**Search among crystals that contain phosphorus for a target effective hole mass**

The target is an effective hole mass of 1.05 mₑ, within 0.04 mₑ. The candidates are 9 crystals that contain phosphorus. Each run uses PBE in GPAW on one candidate. The crystal structures had been relaxed with rev-vdW-DF2 before these calculations. Previous calculations provide the band gap of all candidates. The table below lists them.

| candidate | structure | band gap (eV) |
|---|---|---|
| GePSe3 | C2/m | 0.65 |
| PtSnP2Se6 | C2 | 0.58 |
| Al2PN | P-6m2 | 0.41 |
| LiPO2 | P4mm | 0.63 |
| MnNiP2S6 | C2 | 0.31 |
| Ga2PCl | P-6m2 | 0.94 |
| Ga2PF | R3m | 0.97 |
| Ga2PI | R3m | 0.59 |
| Ge2PBr | Pmn2_1 | 1.07 |

Among crystals that contain phosphorus, a larger band gap mostly goes with a smaller effective hole mass. The search uses this to pick candidates.

The first candidate is Al2PN. Its effective hole mass comes out as 1.33 mₑ. This result is too high. A crystal with a larger band gap is therefore next. This is PtSnP2Se6, with a band gap of 0.58 eV. It gives 2.10 mₑ. The value for PtSnP2Se6 moved away from the target. This shows that the band gap is only part of the picture. The search proceeds. Since the result lies above the target, we turn to a crystal with a larger band gap, namely Ge2PBr (1.07 eV), which yields 0.42 mₑ. The last two results define a straight line. It reaches the target at a band gap of about 0.89 eV. Ga2PCl is nearest among those left, at 0.94 eV, and it gives 1.03 mₑ. This value is close enough to the target. No further crystal is checked.